### Target band gap of MgF2 (rutile) by varying the strain along [110] under uniaxial stress

Using VASP and HSE06, we sought the strain along [110] under uniaxial stress at which the band gap of MgF2 (rutile) comes to 9.09 eV, with a tolerance of 0.01 eV. These calculations use structures relaxed with PBE. The possible settings are -0.8, 0, +0.8 and +1.6 %, and no others.

First result: 9.18 eV, at −0.8 %. With the first run at an extreme setting and its value too high, the search can only continue to one side. 0 % gives 9.15 eV. A straight line through the last two runs reaches the target near +1.60 %. The nearest available setting, +1.6 %, gives 9.09 eV. This lies close enough to the target of 9.09 eV, and the search is complete after three runs.

The table lists every run above in order.

| strain (%) | band gap (eV) |
|---|---|
| −0.8 | 9.18 |
| 0 | 9.15 |
| 1.6 | 9.09 |